The change in volume per atom of GeBi2Te2S2 (I-4m2) was calculated with GPAW 26.7.0 at the r2SCAN level for several values of the pressure, until a value of -6.4 % was reached within 0.4 %. The available settings are restricted to 2, 4, 6 and 8 GPa.

A first run at 6 GPa gave -9.2 %. The value was too low. To establish the direction of the change, a further run was carried out at 4 GPa, which gave -6.6 %. With this value, the target is reproduced within the tolerance, and the search was terminated.